We searched for the strain along [0001] under uniaxial stress that brought the volume per atom of GaIn3Se4 (P3m1) to 28.01 Å³, within 0.02 Å³, using PBE+D3(BJ) calculations performed with VASP 6.6.1. The grid of settings comprised -1, -0.5, 0, +0.5 and +1 % only.

At 0 %, the initial calculation yielded 28.21 Å³. The run so far had given a value that was too high. The next setting, -0.5 %, was taken on the side indicated because stretching a crystal usually gives it more volume. It yielded 28.11 Å³. A linear estimate from the last two runs placed the target near -1.00 %, so the next run was made at -1 %, the closest available setting. It gave 28.01 Å³. The result met the target of 28.01 Å³ within the tolerance, so no further runs were made.